Target mean nearest-neighbour distance for InCu7O4 (P2/m): scan of biaxial strain in the (100) plane

Sought: the biaxial strain in the (100) plane at which InCu7O4 (P2/m) has a mean nearest-neighbour distance of 1.907 Å, within 0.001 Å. Calculations with MACE-MPA-0 in MACE 0.3.16. Runs are possible only at -1.5, 0, +1.5 and +3 %.

The first run, at 0 %, gives 1.900 Å.

The value so far is too low. Since stretching a crystal usually moves its atoms apart, the next setting is +3 %, which gives 1.914 Å.

The last two runs, joined by a straight line, put the target near +1.5 %. At +1.5 %, the closest setting available: 1.907 Å.

The search is complete after three runs, as this result lies within tolerance.